### Finding the biaxial strain in the (001) plane that gives C (diamond) its wanted in-plane stress

This search targets an in-plane stress of −13.590 GPa, within 3.000 GPa, for C (diamond). The variable is the biaxial strain in the (001) plane, and MACE-MPA-0 calculations in MACE 0.3.16 supply each value. Runs are available at -3, -1.5, +1.5 and +3 % and at no other settings.

The search starts at +3 %, where the result is 24.066 GPa. The value so far is too high. Since more stretching needs more tensile stress, the search moves to −1.5 %, which gives −13.396 GPa. With this result inside the tolerance, the search concludes.